### Search among crystals that contain gallium for a given density

Among 13 crystals that contain gallium, one with a density of 6.471 g/cm³ (within 0.200 g/cm³) is sought. Candidates are calculated one after the other with rev-vdW-DF2 in CP2K 2026.2.

The mean atomic mass is already known for every candidate and is listed below.

| candidate | mean atomic mass (u) |
|---|---|
| LiGaO2 (I4_1/amd) | 27.17 |
| LaGa2 (P6/mmm) | 92.79 |
| Li2Ga2Se3S (C2) | 52.79 |
| GaIn2SbAs4 (I-4) | 90.10 |
| AlGaW2S8 (Cm) | 60.07 |
| GaInSbP (R3m) | 84.32 |
| GaAs (zinc blende) | 72.32 |
| ScGaN2 (P3m1) | 35.67 |
| AlGa3As2P2 (Pm) | 55.99 |
| GaAuS2 (I-42d) | 82.70 |
| Li2GaIr (F-43m) | 68.96 |
| GaPd2 (P-62m) | 94.19 |
| ScAl4GaN6 (Cm) | 25.55 |

Among crystals that contain gallium, mean atomic mass and density mostly rise together according to earlier results. This trend was used to pick the next candidate.

The search begins with GaPd2. Its density comes out as 10.453 g/cm³. Too high a value is obtained, so the search moves to a lower mean atomic mass. ScGaN2, at 35.67 u, gives 4.520 g/cm³. A straight line through the last two results puts the target at a mean atomic mass of about 54.91 u. Of the remaining candidates, AlGa3As2P2 comes nearest (55.99 u), and it gives 4.186 g/cm³. For AlGa3As2P2, the result went the wrong way despite its mean atomic mass. Other factors besides mean atomic mass clearly play a part, so further candidates are calculated. As the result is below the target, GaInSbP was chosen next for its higher mean atomic mass (84.32 u). This gives 4.971 g/cm³. The value is too low. A candidate with a higher mean atomic mass, LaGa2 at 92.79 u, was calculated next and yields 6.449 g/cm³. The search therefore stops here, since this is the crystal that was sought.